The task is to find the share of Cu replaced by Ni at which Cu (fcc) has a density of states near the Fermi level of 1.271 states/eV per atom, within 0.060 states/eV per atom. I use PBE in GPAW for the calculations. For the structures themselves I relied on a prior relaxation with PBEsol. You can choose among 0, 25, 75 and 100 %, since these are the settings at which runs can be done.

I begin with 100 %, which yields 1.496 states/eV per atom. Because the first setting was already the last one available in its direction, a value that is too high leaves me with one side to search. I pick 25 % and obtain 0.542 states/eV per atom. I fit a straight line to the last two runs and read off about 82 %. The run at 75 %, the nearest available setting, gives 1.284 states/eV per atom. This meets the target of 1.271 states/eV per atom within the tolerance, and the search stops.

Here are all of these runs in one table, in the order I carried them out.

| share replaced (%) | DOS within 0.4 eV of the Fermi level (states/eV per atom) |
|---|---|
| 100 | 1.496 |
| 25 | 0.542 |
| 75 | 1.284 |